# Which of the crystals that contain sulfur has the wanted minimum direct gap

The question is which of 11 crystals that contain sulfur has a minimum direct gap of 0.65 eV, within 0.08 eV. The minimum direct gap is calculated for one candidate at a time with r2SCAN+D3(BJ)-ATM in the unnamed code. Here is the mean atomic mass of each candidate, known beforehand.

\begin{tabular}{lr}
\hline
candidate & mean atomic mass (u) \\
\hline
H16C11S2 (P-1) & 7.32 \\
TaNbS5 (P1) & 62.02 \\
Mg2SeS (P-4m2) & 39.91 \\
PtS2 (CdI2 type) & 86.40 \\
AlGaCu2S4 (I-42m) & 44.00 \\
Ta2S5 (C2/c) & 74.60 \\
ZnS (zinc blende) & 48.72 \\
H3C4S (P2\_1/c) & 10.39 \\
GaS (P6\_3mc) & 50.89 \\
Cd4SeS3 (P3m1) & 78.10 \\
MgZn2SeS2 (P3m1) & 49.69 \\
\hline
\end{tabular}

For crystals that contain sulfur, those whose mean atomic mass is higher have mostly had a minimum direct gap that is smaller, according to earlier results. That guides which candidate comes next.

The first candidate is H3C4S, and its minimum direct gap comes out as 2.81 eV. Above target. The next choice is Ta2S5, with a higher mean atomic mass of 74.60 u, giving 0.71 eV. With this, the crystal that meets the target of 0.65 eV is found, and the search ends.